This search asks which of 13 crystals of space group Pm-3m reaches a transverse speed of sound of 2.229 km/s, within 0.080 km/s. We use PET-OMat-S in UPET 0.3.1 and calculate one candidate at a time.

The table below gives the known mean atomic mass of each candidate.

| candidate | mean atomic mass (u) |
|---|---|
| La3MnBr3 | 102 |
| TiTa3P4 | 89 |
| Ta3NbB4 | 85 |
| La4SeS3 | 91 |
| ZrRu3C | 81 |
| ZnSn3S4 | 69 |
| Sc3SnN | 54 |
| MnNi2Sb | 74 |
| Ti3CdN | 54 |
| Zr4CN3 | 52 |
| La4Se3S | 103 |
| Al3RhN | 40 |
| ZnFe3C | 49 |

Among crystals of space group Pm-3m, earlier results show that the transverse speed of sound is mostly lower when the mean atomic mass is higher. This guided which candidate we tried.

We start with Ta3NbB4. Its transverse speed of sound is 3.580 km/s.

Since we are above the target, we look for a higher mean atomic mass. For La4Se3S it is 103 u, and the result is 2.033 km/s.

A linear estimate from the last two results points to a mean atomic mass of roughly 101 u. Among the crystals not yet calculated, La3MnBr3 is nearest at 102 u, and we obtain 1.954 km/s.

The result for La3MnBr3 moved away from the target, against the rule of thumb. So the mean atomic mass is not all that counts, and we continue the search. Since we are below the target, we look for a lower mean atomic mass. For La4SeS3 it is 91 u, and the result is 2.277 km/s.

So this is the crystal that was sought, and the search ends at this point.